Search over biaxial strain in the plane normal to [111] for a given volume per atom of HgS (zinc blende)

For HgS (zinc blende), the volume per atom depends on the biaxial strain in the plane normal to [111]. Runs with PBE in the unnamed code find the biaxial strain in the plane normal to [111] that gives 27.15 Å³, within 0.05 Å³. Calculations can be done at -2.5, -1.25, -0.83, -0.42, 0, +0.42, +0.83, +1.25, +1.67, +2.08 and +2.5 % and at no other setting.

Run 1 is at -0.42 %. It gives 26.75 Å³. The value so far is too low. Since stretching a crystal usually gives it more volume, the next setting is +1.25 %. It gives 27.29 Å³.

Drawing a straight line through the last two results points to about +0.82 %. The next run is at +0.83 %, the nearest possible. It gives 27.15 Å³. This lies within the tolerance. The search is complete after three runs.